Our question is at what biaxial strain in the (11-20) plane the volume per atom of WMoN2 (P-3m1) reaches 10.332 Å³, allowing a tolerance of 0.020 Å³. To answer it, we run calculations with r2SCAN in VASP 6.6.1. Only 0, +1, +2 and +3 % are available as settings for the runs, and any answer must be chosen from among them.

We begin with a first run at +1 %, which gives 10.187 Å³.

Since the result so far is too low and since stretching a crystal usually gives it more volume, the sensible next step is +3 %. Running it gives 10.455 Å³.

A linear estimate from the last two runs points to roughly +2.1 %. The nearest setting we can use is +2 %, which gives 10.319 Å³.

That result is close enough to the target, 10.332 Å³, and the search ends after three runs.

All the runs from this walk-through are gathered in the next table, listed from first to last.

```
strain (%),volume per atom (Å³)
1,10.187
3,10.455
2,10.319
```